At what pressure does the volume per atom of HfTi3O8 (Cm) reach 12.024 Å³ within 0.080 Å³? Runs with PBE in VASP settle this. Calculations are available only at 0, 5, 10 and 20 GPa, so the answer must be chosen from these settings.

In the first run, at 0 GPa, the value obtained is 12.868 Å³. Because pressure lowers the volume per atom, a value that is too high calls for a move to 5 GPa. That setting gives 12.500 Å³. A straight line through the two latest results gives about 11.5 GPa for the target. The nearest available setting, 10 GPa, yields 12.073 Å³. With this result inside the tolerance, the search stops.

The table that follows gives each run in turn, from first to last.

| pressure (GPa) | volume per atom (Å³) |
|---|---|
| 0 | 12.868 |
| 5 | 12.500 |
| 10 | 12.073 |